Target mean nearest-neighbour distance within crystals that contain molybdenum

Goal: find which of 9 crystals that contain molybdenum has a mean nearest-neighbour distance of 1.9118 Å, within 0.0300 Å. The mean nearest-neighbour distance is calculated for one candidate at a time with r2SCAN in the unnamed code. The mean atomic mass is already known for every candidate and is listed below.

\begin{tabular}{lr}
\hline
candidate & mean atomic mass (u) \\
\hline
Ta2VMo3 (P4/mmm) & 117 \\
TaV2MoSi4 (Pmm2) & 61 \\
TaNbMo2 (Cmmm) & 116 \\
WMo (Cmmm) & 140 \\
WMoC (I-4m2) & 97 \\
ZrTaWMoSi8 (P2) & 65 \\
MoPbO4 (I4\_1/a) & 61 \\
TaMoC2 (P-3m1) & 75 \\
MoSiC2 (P6\_3mc) & 37 \\
\hline
\end{tabular}

Guide for the choice: in earlier results for crystals that contain molybdenum, mean atomic mass and mean nearest-neighbour distance mostly rise together, a higher mean atomic mass with a larger mean nearest-neighbour distance.

First candidate: WMoC, with a mean nearest-neighbour distance of 2.0804 Å. That is too high, so the next candidate should have a lower mean atomic mass: ZrTaWMoSi8, with 65 u, which gives 2.5231 Å. ZrTaWMoSi8 breaks the rule of thumb: its result lies further from the target. The mean atomic mass does not settle everything, and the search continues. Since the value is too high, MoSiC2 is tried next for its lower mean atomic mass of 37 u. It gives 1.9294 Å. Found after three runs: this crystal is within the tolerance of the target value.